We searched among 11 crystals of space group P1 for one with a band gap of 2.753 eV, within 0.080 eV, calculating the band gap with HSE06 in the unnamed plane-wave code for one candidate at a time. Values of the volume per atom for all candidates are available from earlier calculations and are listed below.

| candidate | volume per atom (Å³) |
|---|---|
| Al5GaIn2Sb4As4 | 28.0 |
| ZnCu2GeTe2Se2 | 24.7 |
| Zn3Be3Te4Se2 | 23.7 |
| AlInCu2SeS3 | 20.8 |
| AlTlCu2SeS3 | 21.2 |
| ZnCu2GeTe3Se | 26.1 |
| Ga2CuAgTe2SeS | 25.4 |
| ZnCu2GeTeSe3 | 23.4 |
| ScAlCu2SeS3 | 20.7 |
| GaInAg2TeSe3 | 28.1 |
| In4Cu4Te3SeS4 | 25.1 |

Earlier results for crystals of space group P1 show that those with a larger volume per atom mostly have a smaller band gap, and this trend guided the choice among the candidates. The search started with ZnCu2GeTeSe3, whose band gap comes out as 1.069 eV. As the value lies below the target, the search continued with ScAlCu2SeS3, which has a smaller volume per atom of 20.7 Å³ and gives 2.716 eV. This candidate is accordingly the crystal in question, which brought the search to an end.